### Finding the strain along [001] under uniaxial stress at which GaAlN2 (P-4m2) reaches a target minimum direct gap

The minimum direct gap of GaAlN2 (P-4m2) depends on the strain along [001] under uniaxial stress. Using PBE in VASP 6.6.1, we search for the setting that brings it to 2.586 eV, within 0.010 eV. Each run must use one of the following settings: -3, -1.5, 0, +1.5 and +3 %.

At 0 %, the calculation yields 2.654 eV. The value is above the target, and one run alone does not indicate the direction of change. A second run at −3 % gives 2.762 eV. According to a straight line through the last two points, the target lies at roughly +1.9 %. At +1.5 %, the nearest available setting, the value is 2.591 eV. With this value the target of 2.586 eV is met within the tolerance, and the search is finished.